The volume per atom of crystals of space group Imma: a search for a set value

We search among 9 crystals of space group Imma for one with a volume per atom of 15.352 Å³. A difference of 0.300 Å³ is allowed. Each candidate is calculated in turn with LAK in VASP. The known values of the mean atomic mass are these:

<table>
<tr><th>candidate</th><th>mean atomic mass (u)</th></tr>
<tr><td>HfSnS4</td><td>71</td></tr>
<tr><td>SrPbO3</td><td>69</td></tr>
<tr><td>NaMnFeO4</td><td>28</td></tr>
<tr><td>LiCuAg</td><td>59</td></tr>
<tr><td>SrSnO3</td><td>51</td></tr>
<tr><td>LiCuAu</td><td>89</td></tr>
<tr><td>LaAlO3</td><td>43</td></tr>
<tr><td>LiCuPd</td><td>59</td></tr>
<tr><td>LiCuPt</td><td>89</td></tr>
</table>

Earlier results hold a useful hint for crystals of space group Imma. Those with a higher mean atomic mass tend to have a larger volume per atom. So the mean atomic mass guides the search.

1. We begin with LiCuAu and obtain 17.025 Å³.
2. This lies above the target. So we move to a lower mean atomic mass. SrPbO3 has 69 u and gives 15.341 Å³.

So this is the crystal we were looking for.